## Screening crystals that contain tungsten for a target density

Calculations with SIESTA at the LDA level were carried out candidate by candidate to find which of 12 crystals that contain tungsten has a density of 5.869 g/cm³ within 0.300 g/cm³. The mean atomic mass of each candidate, which was already known, is listed in the following table.

```
candidate          mean atomic mass (u)
WTeSe (P6_3mc)                    130.1
WSe3 (P4/nmm)                     105.2
WMo2 (P-3m1)                      125.2
WPbTe2S2 (P3m1)                   118.4
Nb2W2TeSe4S3 (Cm)                  91.1
Ta6WB7 (C2/m)                      96.1
WO3 (P6/mmm)                       58.0
WMoSe4 (Pmmn)                      99.3
WMoSe4 (P-3m1)                     99.3
WMoTeSe3 (P3m1)                   107.4
Ta2W (Fmmm)                       181.9
WMoO6 (P4/mmm)                     47.0
```

Earlier results for crystals that contain tungsten show that those with a higher mean atomic mass mostly have a higher density. This guides the choice among the candidates.

Calculated first, WMoTeSe3 has a density of 8.585 g/cm³. Being too high, this led us to a candidate with a lower mean atomic mass, namely Nb2W2TeSe4S3 (91.1 u), for which the calculation gives 7.521 g/cm³. On a linear estimate, the target should be met at a mean atomic mass near 65.8 u. WO3, with a mean atomic mass of 58.0 u, is the nearest of the remaining crystals and gives 6.498 g/cm³. As the result is too high, WMoO6 was taken next because of its lower mean atomic mass, 47.0 u, and it gives 5.774 g/cm³. The search therefore ends with this crystal, which is the one that was sought.